Using PBE+D3(BJ) in VASP 6.6.1, the biaxial strain in the (0001) plane was adjusted from run to run to bring the volume per atom of Te (P3_121) to 31.27 Å³, within 0.08 Å³. The available settings are limited to -2, -1, 0, +1 and +2 %.

At 0 %, the starting point, the result is 32.05 Å³. It is known that stretching a crystal usually gives it more volume. As the value at this point was too high, −1 % was chosen next and returned 31.64 Å³.

On a straight-line estimate the target falls at about −1.9 %, so the next run is at the nearest setting, −2 %. It gives 31.24 Å³. As this is close enough to the target of 31.27 Å³, no further runs were needed.

All of the runs described above are given in the following table, in the order in which they were made.

```
strain (%)  volume per atom (Å³)
0                          32.05
−1                         31.64
−2                         31.24
```